We look for a crystal among 10 crystals of space group P-43m with a mean nearest-neighbour distance of 2.5126 Å. A deviation of up to 0.0200 Å is accepted. Each candidate is calculated separately with UPET at the PET-OMat-S level.

Known values of mean atomic mass for the candidates:

| candidate | mean atomic mass (u) |
|---|---|
| Mg3Zn3P4 | 39 |
| Co4OsN4 | 54 |
| AlIn3N4 | 53 |
| LiAg3Cl4 | 59 |
| Sc3BePS4 | 34 |
| Si3P4 | 30 |
| Al3InAs4 | 62 |
| B4PN3 | 15 |
| V4W4Si3Sn | 95 |
| Ga3SbN4 | 48 |

Among crystals of space group P-43m, a higher mean atomic mass mostly goes with a larger mean nearest-neighbour distance. This comes from earlier results. It helps us pick the next candidate.

1. For AlIn3N4, the first candidate, we get 2.0258 Å.
2. Below target. The next choice is V4W4Si3Sn, with a higher mean atomic mass of 95 u. Its result is 2.5642 Å.
3. This is too high. So we pick a crystal with a lower mean atomic mass: Al3InAs4, at 62 u. It gives 2.5130 Å.

This crystal matches the target within the tolerance. The search is done.